Control of density in BeS (zinc blende) by pressure

Problem: determine the pressure that gives BeS (zinc blende) a density of 2.385 g/cm³ ± 0.010 g/cm³. Method: PBEsol, as run in GPAW 26.7.0. The setting can take only the values 0, 3, 6 and 9 GPa, and each run uses one of these.

Starting at 6 GPa, the calculation gives 2.527 g/cm³.

Result so far: too high. Physical basis for the next step: pressure raises the density. Next setting: 0 GPa, giving 2.390 g/cm³.

The target is reached within the tolerance after two runs, and the search ends here.